We looked for the biaxial strain in the (001) plane that brings the density of Fe2CoCu (P2/m) to 8.45 g/cm³ (tolerance 0.02 g/cm³), calculating with CHGNet 0.3.0 in the chgnet package. Only 0, +1.2, +2.4 and +3.6 % can be used as settings for the runs.

We started at +1.2 %, which gives 8.34 g/cm³. At this stage the value is too low. Given that stretching a crystal usually lowers its density, the next setting is 0 %, at 8.46 g/cm³. This is close enough to 8.45 g/cm³, and the search ends after two runs.